The density of states near the Fermi level of Tb3Al (Cu3Au type) depends on the strain along [111] under uniaxial stress. We look for the strain along [111] under uniaxial stress at which it equals 4.14 states/eV per atom, within 0.01 states/eV per atom. All runs use PBE in FLEUR MaX-R8.1. Runs are possible only at the settings -2, -1, 0 and +1 %.

At 0 %, the calculation gives 4.18 states/eV per atom. The result is above the target. To learn which way the value moves, we run at +1 %. This gives 4.22 states/eV per atom. The linear estimate is -1.0 %. Of the available settings, -1 % is nearest. It yields 4.14 states/eV per atom. The result agrees with the target 4.14 states/eV per atom within the tolerance. We stop after three runs.